We searched for the strain along [1-100] under uniaxial stress that brought the maximum zone-centre phonon frequency without LO shift of YScAlN3 (P3m1) to 683 cm⁻¹, within 1 cm⁻¹, using PET-OMAD-S calculations in UPET. The available settings were -2.4, -1.2, 0, +1.2 and +2.4 %, and no runs were made at other values.

At 0 %, the first calculation gave 675 cm⁻¹.

The value was below the target. Since a single run gave no direction, we tried −2.4 % next, which gave 683 cm⁻¹. This was close enough to the target, and we stopped the search at that point.